## Screening of crystals that contain niobium for a chosen volume per atom

This search covers 13 crystals that contain niobium. It looks for a volume per atom of 13.77 Å³, within 0.80 Å³. Each run is a PBE calculation in the unnamed plane-wave code for a single candidate.

The mean atomic mass is available for all candidates. The table shows it.

```json
[
  {"candidate": "NbGaSe3 (P6/mmm)", "mean atomic mass (u)": 79.91},
  {"candidate": "ScNbTe3 (R32)", "mean atomic mass (u)": 104.13},
  {"candidate": "LaNb2N2 (P6/mmm)", "mean atomic mass (u)": 70.55},
  {"candidate": "Hf2NbF (I4/mmm)", "mean atomic mass (u)": 117.22},
  {"candidate": "Cs3Nb (Cu3Au type)", "mean atomic mass (u)": 122.91},
  {"candidate": "NbTe (zinc blende)", "mean atomic mass (u)": 110.25},
  {"candidate": "NbVS3 (cubic perovskite)", "mean atomic mass (u)": 48.01},
  {"candidate": "Y3NbN4 (P6mm)", "mean atomic mass (u)": 51.96},
  {"candidate": "Hf3NbO2 (P-3m1)", "mean atomic mass (u)": 110.06},
  {"candidate": "Sc2NbV6Al3N12 (P1)", "mean atomic mass (u)": 30.73},
  {"candidate": "NbC (rock salt)", "mean atomic mass (u)": 52.46},
  {"candidate": "NbSnSe4 (Imma)", "mean atomic mass (u)": 87.92},
  {"candidate": "NbAs (zinc blende)", "mean atomic mass (u)": 83.91}
]
```

Earlier results cover crystals that contain niobium. Within this group, the volume per atom is mostly larger when the mean atomic mass is higher. This trend guides the next choice.

The search starts with NbAs. The calculated volume per atom is 24.57 Å³.

Too high. The next pick is NbC, whose mean atomic mass is lower, at 52.46 u. It gives 11.28 Å³.

Too low. The next pick is LaNb2N2, whose mean atomic mass is higher, at 70.55 u. It gives 19.69 Å³.

After three runs, the search is closed without a result. By the guiding rule and the values obtained, the wanted crystal should have a mean atomic mass between 52.46 u and 70.55 u. No remaining candidate has a mean atomic mass in that range. The nearest value came from NbC, at 11.28 Å³.